The target is a mean nearest-neighbour distance of 2.4245 Å for Ga2AsP (R3m), within 0.0010 Å. The setting to vary is strain along [0001] under uniaxial stress. Each run uses PBE in VASP. The settings at which a calculation may be performed are restricted to 0, +0.8, +1.6 and +2.4 %.

The first run is at 0 %. It gives 2.4108 Å.
So far the result was too low. It is known that stretching a crystal usually moves its atoms apart. That pointed to +1.6 % as the next setting. The run gave 2.4241 Å.
The target is met within the tolerance. That ends the search after two runs.